Which shear strain between [11-20] and [1-100] gives AlGaPN (P3m1) a mean nearest-neighbour distance of 2.0701 Å, to within 0.0005 Å? We find out by calculating with PBE in VASP 6.6.1. The runs are limited to 0, +1.5, +3 and +4.5 %, and nothing in between.

We begin with +1.5 %, which gives 2.0763 Å. We need a lower value but can't tell the direction from one run, so we check +4.5 %. It gives 2.0699 Å. Close enough: the result sits within the tolerance, so the search ends here. If we interpolate between the runs, we hit exactly 2.0701 Å at about +4.41 %.